On the choice of biaxial strain in the (11-20) plane that gives GaFeO3 (R32) a desired in-plane stress

The question here is at which biaxial strain in the (11-20) plane the in-plane stress of GaFeO3 (R32) reaches −2.69 GPa, within 0.50 GPa, and calculations with CHGNet 0.3.0 in the chgnet package are used to answer it. At our disposal are runs at the settings -2.4, -1.2, +1.2 and +2.4 % and at no others, and it is within this set that the answer has to be found.

At +1.2 %, the starting point, the result is 2.44 GPa. It is known that more stretching needs more tensile stress. With the current value too high, this fixes the side on which the search must continue, and the run with −1.2 % returned −2.49 GPa. At −1.2 % the value of −2.49 GPa is close enough to −2.69 GPa, and the search is complete after two runs.